At what strain along a shortest lattice vector under uniaxial stress does the mean nearest-neighbour distance of Pt2Sn2Te3SeS4 (single layer) come to 2.525 Å, within a tolerance of 0.001 Å? Calculations with PBEsol in GPAW are used to find out. Calculations for this entry are available only at 0, +1.5, +3 and +4.5 %.

The first run, at 0 %, gives 2.516 Å. Given that stretching a crystal usually moves its atoms apart, a result that is too low calls for a move toward +1.5 %. The run there gives 2.519 Å. A straight line through the last two runs reaches the target at about +4.5 %. The nearest available setting is +4.5 %, which gives 2.525 Å. The target of 2.525 Å is met at +4.5 %, where the value is 2.525 Å, after three runs in total.

The table that follows lists each of these runs in turn, in the order they were made.

| strain (%) | mean nearest-neighbour distance (Å) |
|---|---|
| 0 | 2.516 |
| 1.5 | 2.519 |
| 4.5 | 2.525 |